**Finding the share of Al replaced by B that gives AlP (zinc blende) a chosen volume per atom**

This section searches for the share of Al replaced by B that gives AlP (zinc blende) a volume per atom of 16.006 Å³, within 0.500 Å³, using PBE in GPAW. Calculations are available only at the following settings: 0, 25, 50, 75 and 100 %.

At 75 %, the first calculation gives 13.973 Å³. Since the result is too low and a single point says nothing about the direction, we add a run at 100 %, which gives 11.772 Å³. From a straight line through the last two points, the target should lie near 52 %. The nearest setting we can use is 50 %, and it gives 16.059 Å³. That is close enough to 16.006 Å³ to fall within the tolerance, and the search stops after three runs.